# A search of crystals that contain boron for a prescribed band gap

This section searches 10 crystals that contain boron for a band gap of 2.34 eV within 0.20 eV, calculating one candidate at a time with r2SCAN in GPAW.

The table below gives the known mean atomic mass of every candidate.

```
candidate  structure  mean atomic mass (u)
BAsO4         P3_121                    25
B2AsN             Cm                    28
Ba2ZnB2O6       R-3m                    42
Y2Al3BN6          Cm                    29
LaPd3B         Pm-3m                    94
GaBAs2           R3m                    58
InB2Bi2As         Cm                   105
Sc2InBN4        P3m1                    34
LaPt2B2C      I4/mmm                    94
InGeB       P6_3/mmc                    66
```

In earlier results for crystals that contain boron, the mean atomic mass and the band gap mostly move in opposite directions, a higher mean atomic mass corresponding to a smaller band gap. This trend directs the search. The search begins with LaPt2B2C. Its band gap is 0.00 eV. Since the value is too low, the search moves to a lower mean atomic mass and takes GaBAs2 (58 u), which yields 0.59 eV. The value lies below the target. Choosing a lower mean atomic mass, the next candidate is Y2Al3BN6 at 29 u, giving 2.44 eV. With this result the search among the crystals is complete, after three runs.